My aim was to find a crystal among 11 crystals that contain aluminium with a band gap of 1.616 eV, allowing a deviation of 0.100 eV. Each candidate was calculated separately with PBEsol in Quantum ESPRESSO. The atomic positions and cell shapes come from a relaxation that I had done before with PBE.

For every candidate the mean atomic mass was known beforehand, as shown in the table.

| candidate | structure | mean atomic mass (u) |
|---|---|---|
| AlIn2As3 | I-4m2 | 80 |
| SrZrAl2O6 | R32 | 33 |
| Al2SbP | Cm | 52 |
| Ti4Al2BiSb | Pmmm | 72 |
| Al2Ni7Si2 | P-6m2 | 47 |
| AlGa2In2N5 | C222 | 47 |
| ScAlO3 | R3c | 24 |
| Al2B3PN4 | Imm2 | 17 |
| Al2GaInN4 | P-4m2 | 37 |
| Ti2AlSb | Pmmm | 61 |
| AlCo | CsCl type | 43 |

My choice was guided by a trend in earlier results for crystals that contain aluminium: those with a higher mean atomic mass mostly have a smaller band gap.

I began the search with AlGa2In2N5 and obtained 0.615 eV.

This was too low, so I chose a crystal with a lower mean atomic mass next: Al2GaInN4, whose mean atomic mass is 37 u. It gave 1.550 eV.

This crystal matches the target of 1.616 eV within the tolerance, which ended my search.